This section searches 9 crystals of space group R-3m for a minimum direct gap of 6.752 eV, with a tolerance of 0.200 eV. The minimum direct gap of each candidate is computed in turn with VASP 6.6.1 at the PBE+D3(BJ) level. Earlier calculations provide the mean nearest-neighbour distance for all candidates, as listed below.

| candidate | mean nearest-neighbour distance (Å) |
|---|---|
| Bi2Se3 | 2.9049 |
| Y2Se3 | 2.7909 |
| Si3Ge3N8 | 1.8974 |
| CdBr2 | 2.7981 |
| BiSbTeSe2 | 2.9067 |
| CaCl2 | 2.7469 |
| MgF2 | 2.0206 |
| Sb2S3 | 2.7049 |
| Mg3ZnO4 | 2.1050 |

Earlier results for crystals of space group R-3m show that those with a larger mean nearest-neighbour distance mostly have a smaller minimum direct gap. This was used to guide the choice.

For the first candidate, Y2Se3, the result is 2.136 eV. The value is below the target, and MgF2, with a smaller mean nearest-neighbour distance of 2.0206 Å, is tried next. It gives 6.702 eV. This is the crystal being searched for, and the search ends after two runs.